At which strain along [001] under uniaxial stress does the mean nearest-neighbour distance of Hf3MoN2 (Amm2) reach 2.1587 Å, to within 0.0020 Å? We answer this with PBE calculations in Quantum ESPRESSO. The set of possible settings is limited to 0, +1.2, +2.4 and +3.6 %.

The first run, at 0 %, gives 2.1513 Å.

The current result is too low. We know that stretching a crystal usually moves its atoms apart, so we move to +1.2 %, and the value there is 2.1635 Å.

There is no setting that works here. The target of 2.1587 Å falls between the results for 0 % and +1.2 %, two neighbouring settings, and both miss it by more than the tolerance. +1.2 % is nearer, at 2.1635 Å. A straight-line estimate gives about +0.7 %.